Which of 10 crystals that contain zinc has a band gap of 1.3 eV, within 0.1 eV? The band gap is calculated for one candidate at a time, with PBE in Quantum ESPRESSO 7.5.

Earlier calculations report the formation energy for all candidates. The values are collected in the following table.

| candidate | formation energy (eV/atom) |
|---|---|
| ZnIn2Se4 (I-42m) | -0.597 |
| SrMgZnN2 (P2/c) | -0.490 |
| Zn3Ga2Pt3 (Pmm2) | -0.367 |
| ZnCoO2 (P3m1) | -0.990 |
| LiYZn6P5 (I4mm) | -0.287 |
| BaSrZn2N2F2 (P2_1/m) | -1.482 |
| ZnCdSeS (R3m) | -0.680 |
| Zn3Ni3Pb2 (Pmm2) | 0.076 |
| Zn3AlInO6 (R3m) | -1.796 |
| Mg2Zn (I4/mmm) | -0.047 |

Among crystals that contain zinc, a higher formation energy mostly goes with a smaller band gap. This follows from earlier results and guides the search.

We start with SrMgZnN2, which gives 1.1 eV. This is too low, so the next candidate has a lower formation energy: ZnCdSeS, with -0.680 eV/atom. It gives 1.0 eV. The result for ZnCdSeS went the wrong way. The formation energy is clearly not the only factor. The search goes on. Since the value is too low, we move to a lower formation energy. The candidate is ZnCoO2 (-0.990 eV/atom), which gives 0.0 eV. Against the rule of thumb, ZnCoO2 gives a value further from the target. The formation energy does not tell the whole story. We continue. Since the value is too low, we move to a lower formation energy. The candidate is Zn3AlInO6 (-1.796 eV/atom), which gives 1.3 eV. This is the crystal we were looking for. No more candidates are needed.